### A search among crystals of three elements for a given mean nearest-neighbour distance

This section reports on a search among 12 crystals of three elements for one with a mean nearest-neighbour distance of 2.65 Å, with a tolerance of 0.05 Å. Each candidate is calculated in turn with PBE in CP2K 2026.2.

The known values of mean atomic mass for the candidates are collected in the table below.

```
candidate          mean atomic mass (u)
CrWP4 (Cm)                         60.0
Si3SnO8 (Cmmm)                     27.6
TiTaC2 (R-3m)                      63.2
ZrNb3Si4 (Pmm2)                    60.3
CsTlBr3 (Fm-3m)                   115.4
In4Br3Cl (Cmmm)                    91.8
ZrNiGe2 (Immm)                     73.8
Si5Ge3Sn4 (Cm)                     69.4
NaAgSe (I4/mmm)                    69.9
LiGaO2 (I4_1/amd)                  27.2
Cd6Te5Se (P31m)                   116.0
HfSi5Ge6 (C2)                      62.9
```

For crystals of three elements, a higher mean atomic mass has mostly been accompanied by a larger mean nearest-neighbour distance in earlier results. This relation is used to direct the search.

The first candidate is CrWP4, whose mean nearest-neighbour distance comes out as 2.26 Å. The result lies below the target. Accordingly, In4Br3Cl was selected, whose mean atomic mass of 91.8 u is higher. Its calculation yielded 3.41 Å. Joining the last two results by a straight line gives a mean atomic mass of about 70.8 u for the target. Among those left, NaAgSe (69.9 u) is nearest, and its result was 2.64 Å. This identifies the crystal sought, and no further candidates need to be examined.